It was to be found at which biaxial strain in the (001) plane the density of SnO2 (P4_2/mnm) comes to 6.62 g/cm³, within 0.02 g/cm³. For this, calculations were run with rigid-ion Morse in LAMMPS. No runs can be made at settings other than 0, +1.2, +2.4 and +3.6 %.

The search was started at 0 %, where 6.97 g/cm³ was obtained. So far the value is too high. The next setting, +1.2 %, was picked on the side indicated by the fact that stretching a crystal usually lowers its density, and it gave 6.86 g/cm³. From a straight line through the last two runs, the target is expected at about +3.8 %. The closest available setting is +3.6 %, and it gave 6.62 g/cm³. The target of 6.62 g/cm³ is met within the tolerance, so no further runs were needed.